Task: pick out, from 9 crystals of space group R-3m that contain fluorine, one with a formation energy of -2.315 eV/atom (within 0.060 eV/atom). The formation energy comes from LDA runs in CP2K 2026.2, one crystal per run.

The known values of mean atomic mass for the candidates are as follows.

| candidate | mean atomic mass (u) |
|---|---|
| BiOF | 81.3 |
| CdSnF4 | 51.2 |
| CuBiF4 | 58.1 |
| Cs2CdPbF6 | 69.9 |
| Co2PF | 42.0 |
| La2SeCl2F2 | 66.5 |
| CuSbF4 | 43.5 |
| Cs2ZrZn3F12 | 43.4 |
| CuAsF4 | 35.7 |

Earlier work on crystals of space group R-3m that contain fluorine helps here. In those crystals, the formation energy mostly falls as the mean atomic mass rises. So we pick candidates accordingly. Start with CuSbF4. The calculated formation energy is -1.757 eV/atom. This is above the target. Next comes CdSnF4, whose mean atomic mass is higher: 51.2 u. It gives -2.288 eV/atom. So this crystal is the one sought. We stop here.